This page records a search among 10 crystals that contain caesium for a maximum zone-centre phonon frequency without LO shift of 254.09 cm⁻¹, within 5.00 cm⁻¹. Each candidate is calculated in turn with PET-OMAD-S in UPET 0.3.1.

The mean nearest-neighbour distance of each candidate, known from earlier calculations, is listed in the table below.

| candidate | structure | mean nearest-neighbour distance (Å) |
|---|---|---|
| Cs2CuAsBr6 | P4/mmm | 2.84 |
| Cs2InAgI6 | P4/mmm | 3.12 |
| Cs2ScCuBr6 | P4/mmm | 2.80 |
| Cs2GaCuCl6 | P-3m1 | 2.63 |
| Cs2Zr2Au2PN3 | Fmm2 | 2.25 |
| Cs5NaSe3 | P-62m | 3.22 |
| Cs2Tl2BrCl5 | I4mm | 2.87 |
| Cs2AgSbCl6 | Fm-3m | 2.86 |
| CsRbIBr | P4/mmm | 3.60 |
| Cs2AuPBr6 | P4/mmm | 2.81 |

Among crystals that contain caesium, a larger mean nearest-neighbour distance has mostly been found together with a lower maximum zone-centre phonon frequency without LO shift in earlier results. The choice of the next candidate was guided by this.

The first candidate is Cs5NaSe3, for which 226.17 cm⁻¹ is obtained. With the result below the target, Cs2InAgI6 is calculated next, as its mean nearest-neighbour distance of 3.12 Å is smaller. This yields 157.31 cm⁻¹. The rule of thumb is not followed by Cs2InAgI6, whose result lies further from the target. Other factors than the mean nearest-neighbour distance must play a part, and the search is continued. With the result below the target, Cs2Tl2BrCl5 is calculated next, as its mean nearest-neighbour distance of 2.87 Å is smaller. This yields 214.79 cm⁻¹. The linear estimate from the last two results is a mean nearest-neighbour distance of about 2.70 Å. The remaining candidate nearest to that is Cs2GaCuCl6, at 2.63 Å, and it gave 269.79 cm⁻¹. Following a straight line through the last two results, a mean nearest-neighbour distance of about 2.70 Å should fit. Cs2ScCuBr6, with 2.80 Å, is the nearest remaining and gives 254.34 cm⁻¹. With this, the sought crystal is found, and no further candidates were calculated.